## Setting the pressure so that TiSiC2 (P6_3mc) has the required mean nearest-neighbour distance

Which pressure gives TiSiC2 (P6_3mc) a mean nearest-neighbour distance of 1.881 Å, within 0.002 Å? Runs with CHGNet 0.3.0 in the chgnet package settle this. The runs are restricted to 0, 4, 8 and 12 GPa, and no other settings are available.

A first calculation at 0 GPa yields 1.917 Å.
The value so far is too high. Since pressure usually brings the atoms closer together, the next setting to try is 8 GPa, which gives 1.886 Å.
Not far enough yet. Going on to 12 GPa gives 1.875 Å.
The target of 1.881 Å falls between the results for 8 GPa and 12 GPa, which are adjacent settings, yet neither result is within the tolerance. We therefore report the closest, 8 GPa, at 1.886 Å. Linear interpolation between the two places the target at roughly 9.8 GPa.